### A search among crystals of three elements for a given mean nearest-neighbour distance

We searched among 12 crystals of three elements for one with a mean nearest-neighbour distance of 2.379 Å, within 0.010 Å, calculating the mean nearest-neighbour distance with PET-OMat-S+D3(BJ) in UPET for one candidate at a time. As a guide to the search, the table below lists the mean atomic mass of each candidate, which is already known.

\begin{tabular}{lr}
\hline
candidate & mean atomic mass (u) \\
\hline
MoSeS (P-6m2) & 69.0 \\
Al5InSb6 (C222) & 81.7 \\
Mg6TeS5 (C2) & 36.1 \\
Rb3AuGe4 (Pmmn) & 93.0 \\
In2SbAs (Pmn2\_1) & 106.6 \\
Cd2SeS (I-42d) & 84.0 \\
MgHgSe2 (P-4m2) & 95.7 \\
Hg4Se3S (P-43m) & 133.9 \\
GaH3O3 (P2\_1/c) & 17.2 \\
ZnSiAs2 (I-42d) & 60.8 \\
W4Se3S5 (Pm) & 94.4 \\
Na3AsS4 (P-42\_1c) & 34.0 \\
\hline
\end{tabular}

The choice of candidates was guided by earlier results for crystals of three elements, in which a higher mean atomic mass mostly goes together with a larger mean nearest-neighbour distance.

The initial calculation, for W4Se3S5, gives 2.438 Å. As the value lies above the target, the search continued with Rb3AuGe4, which has a lower mean atomic mass of 93.0 u and gives 2.889 Å. Contrary to the rule of thumb, the result for Rb3AuGe4 moved away from the target, indicating that the mean atomic mass is not the sole factor, and the search continued with the remaining candidates. As the value lies above the target, the search continued with ZnSiAs2, which has a lower mean atomic mass of 60.8 u and gives 2.385 Å. This candidate is accordingly the crystal in question, which brought the search to an end.